### Films that contain aluminium: identification of a crystal with a specified electron affinity

Task: among 11 films that contain aluminium, find one with an electron affinity of 3.66 eV ± 0.02 eV. Candidates are calculated one by one with PBE in VASP.

From earlier calculations, the mean nearest-neighbour distance is available for every candidate. These values are tabulated below.

| candidate | crystal structure | film | mean nearest-neighbour distance (Å) |
|---|---|---|---|
| GaAlP2(100) | P-4m2 | 17.5 Å | 2.3671 |
| Al2SbP(11-20) | R3m | 8.3 Å | 2.4412 |
| Al2GaAs2P(010) | – | 12 Å, P at the surface | 2.4238 |
| Al4SiO8(001) | C2/m | 14.8 Å | 1.7787 |
| MgAlGaO4(11-20) | R3m | 6.3 Å | 1.8670 |
| Al3B3AsN5(11-20) | – | 9 Å, As at the surface | 1.6480 |
| Al3GaSb3As(11-20) | R3m | 10.8 Å | 2.5985 |
| Al5B5As2N8(11-20) | – | 7 Å, As at the surface | 1.6651 |
| Al3GaPN3(11-20) | P3m1 | 8.2 Å | 1.9283 |
| AlCuTe2(110) | I-42d | 8.6 Å | 2.5725 |
| AlGa2SbPN(010) | – | 7 Å, Sb at the surface | 2.0810 |

The selection was guided by earlier results for films that contain aluminium, according to which those with a larger mean nearest-neighbour distance mostly have a larger electron affinity.

The search begins with Al5B5As2N8(11-20), which gives 3.80 eV. Above target, hence a candidate with a smaller mean nearest-neighbour distance: Al3B3AsN5(11-20) (mean nearest-neighbour distance 1.6480 Å) gives 3.65 eV. This crystal is the one sought, and the search ends here.